Matching a target ionisation energy within a set of sheets that contain bromine

We have 11 sheets that contain bromine and want the one with an ionisation energy of 7.97 eV, allowing 0.03 eV. The ionisation energy is calculated with HSEsol in VASP for one candidate at a time. The structures used here come from an earlier relaxation with PBEsol.

For each candidate, the band gap is known from earlier calculations, as shown in the table.

| candidate | band gap (eV) |
|---|---|
| AlGaPBr | 1.0 |
| InBr3 | 4.2 |
| ZnCdBr4 | 4.6 |
| CdGeBr6 | 2.6 |
| CrBr2Cl | 3.4 |
| CrBr3 | 3.2 |
| InBiBr6 | 3.9 |
| CaZnBr4 | 4.7 |
| BiBr3 | 3.8 |
| CdGeBr4Cl2 | 3.0 |
| CdGeBr2Cl4 | 3.5 |

We pick candidates with one trend in mind. In earlier results for sheets that contain bromine, a larger band gap mostly came with a higher ionisation energy. First we calculate CdGeBr2Cl4 and obtain 8.29 eV. We need a lower result, which points to a smaller band gap. CdGeBr4Cl2, with 3.0 eV, gives 7.99 eV. This is within the tolerance, so this crystal is the one we were looking for.